This search looks for the biaxial strain in the (0001) plane that brings the maximum zone-centre phonon frequency without LO shift of MgPb2SeS2 (P-3m1) to 241.2 cm⁻¹. A deviation of up to 0.7 cm⁻¹ is accepted. All runs use PBEsol in GPAW 26.7.0. Only the settings 0, +1, +2 and +3 % were available for the runs.

Run one is at 0 %, with a result of 245.4 cm⁻¹. Since the first setting lies at one end of the range, a result that is too high leaves only one side open. The search moves to +2 %. This run gives 236.7 cm⁻¹. A straight line through the last two runs reaches the target at about +1.0 %. The nearest available setting is +1 %. It gives 241.1 cm⁻¹. This value meets the target of 241.2 cm⁻¹ within the tolerance. The search is complete.